There are 11 crystals that contain calcium to choose from. We look for one with a formation energy of -2.638 eV/atom, within 0.090 eV/atom. The formation energy is calculated with PBEsol in VASP, one candidate at a time. The table below lists the mean nearest-neighbour distance of each candidate from earlier calculations.

```json
[
  {"candidate": "CaSi2", "structure": "I4_1/amd", "mean nearest-neighbour distance (Å)": 2.548},
  {"candidate": "CaGeSnPb5O2", "structure": "Amm2", "mean nearest-neighbour distance (Å)": 2.533},
  {"candidate": "CaAl2Se4", "structure": "I-4", "mean nearest-neighbour distance (Å)": 2.471},
  {"candidate": "CaZn3S4", "structure": "P3m1", "mean nearest-neighbour distance (Å)": 2.357},
  {"candidate": "Ca2CuWO6", "structure": "Fm-3m", "mean nearest-neighbour distance (Å)": 2.083},
  {"candidate": "SrCaPd4P4", "structure": "Cmmm", "mean nearest-neighbour distance (Å)": 2.492},
  {"candidate": "K2CaTiO4", "structure": "Pmm2", "mean nearest-neighbour distance (Å)": 2.176},
  {"candidate": "SrCaTaRuO6", "structure": "F-43m", "mean nearest-neighbour distance (Å)": 2.131},
  {"candidate": "Ca3Nb2O8", "structure": "C2/m", "mean nearest-neighbour distance (Å)": 1.941},
  {"candidate": "CaSnO2", "structure": "Pmma", "mean nearest-neighbour distance (Å)": 2.239},
  {"candidate": "CaHfCuO4", "structure": "I4mm", "mean nearest-neighbour distance (Å)": 2.019}
]
```

For crystals that contain calcium, earlier results link two properties. A larger mean nearest-neighbour distance mostly comes with a higher formation energy. We pick candidates with this in mind.

First comes SrCaPd4P4. The calculated formation energy is -0.902 eV/atom.

Too high. We move to a smaller mean nearest-neighbour distance and choose Ca2CuWO6 (2.083 Å). The result is -2.231 eV/atom.

A linear estimate from the last two results points to a mean nearest-neighbour distance near 1.958 Å. The closest remaining candidate is Ca3Nb2O8 (1.941 Å). The result is -2.970 eV/atom.

The last two results give a linear estimate. The target should lie at a mean nearest-neighbour distance of about 2.005 Å. Among those left, CaHfCuO4 is closest at 2.019 Å. It yields -2.535 eV/atom.

The search ends here without a match. Based on the results so far and the rule that guided the search, the wanted crystal should have a mean nearest-neighbour distance between 1.941 Å and 2.019 Å. None of the untried candidates has a mean nearest-neighbour distance in that range. The closest result was that of CaHfCuO4, with -2.535 eV/atom. The search took four runs in total.